**In search of the right biaxial strain in the (0001) plane: the density of CrMoN2 (P-3m1)**

At which biaxial strain in the (0001) plane does the density of CrMoN2 (P-3m1) reach 7.80 g/cm³, within 0.01 g/cm³? Calculations with MACE-MPA-0 in MACE are used to answer this question. Calculations are available only at the following settings: -1, 0, +1 and +2 %.

The search begins at 0 %, where the result is 7.89 g/cm³. It is well established that stretching a crystal usually lowers its density. As the current result was too high, the setting +1 % was the sensible next choice, and it returned 7.80 g/cm³. That is close enough to the target of 7.80 g/cm³, so the search stops after two runs.